This search looks for the strain along [001] under uniaxial stress that brings the uniaxial stress of TaMo3S8 (Imm2) to -1.06 GPa (tolerance 0.20 GPa). Calculations use PBE+D3(BJ) in VASP. The available settings are limited to -1, -0.5, +0.5 and +1 %, and the answer must be sought among these.

Run 1 at +1 % gives 2.01 GPa. With the value too high and knowing that more stretching needs more tensile stress, we step over to +0.5 %. That run gives 1.02 GPa. From a straight line through the two latest results, the target should be near -0.55 %. At -0.5 %, the closest option, the result is -1.04 GPa. That is within the tolerance, so the search stops here after three runs.

Below is the full list of runs described above, kept in run order.

| strain (%) | uniaxial stress (GPa) |
|---|---|
| 1 | 2.01 |
| 0.5 | 1.02 |
| -0.5 | -1.04 |